### Search over pressure for a target volume per atom in Bi3Se4 (R-3m)

The objective was a volume per atom of 27.7 Å³ (tolerance 0.1 Å³) for Bi3Se4 (R-3m), adjusted through the pressure. Runs were done in VASP with r2SCAN+D3(BJ). Runs were restricted to 0, 0.5, 1, 1.5 and 2 GPa.

The starting point was 1.5 GPa. The result was 27.9 Å³. Because pressure lowers the volume per atom, and because the value so far was too high, the search continued with 2 GPa. This run gave 27.6 Å³. This satisfied the target value, 27.7 Å³, within the tolerance. The search was stopped after two runs.